### Finding the share of Al replaced by Ga that gives Al3InO6 (R3) a chosen elastic constant C12

At what share of Al replaced by Ga does the elastic constant C12 of Al3InO6 (R3) reach 175.82 GPa, to within 0.50 GPa? We answer this with calculations using r2SCAN in the unnamed plane-wave code. Only the settings 0, 33.3, 66.7 and 100 % are open to calculation, and no values in between can be tried.

Starting at 33.3 %, we find 172.08 GPa.

The value is too low, but from one run we cannot tell the direction. So we try 66.7 %, which gives 176.08 GPa. That is close enough to the target of 175.82 GPa, so we stop.